We want the band gap of InP (zinc blende) at 1.27 eV, within 0.01 eV, and need the pressure that gets us there. Method: r2SCAN, program: VASP. The available settings are limited to 0, 1, 2 and 3 GPa, and the answer must be sought among these.

Starting point 0 GPa, result 1.04 eV. Since the first run already used an extreme setting and its value was too low, the search can only move one way. 1 GPa is next and gives 1.12 eV. A straight line through the last two runs hits the target at about 2.9 GPa. The nearest available setting is 3 GPa, which gives 1.27 eV. That is within the tolerance, so the search stops here after three runs.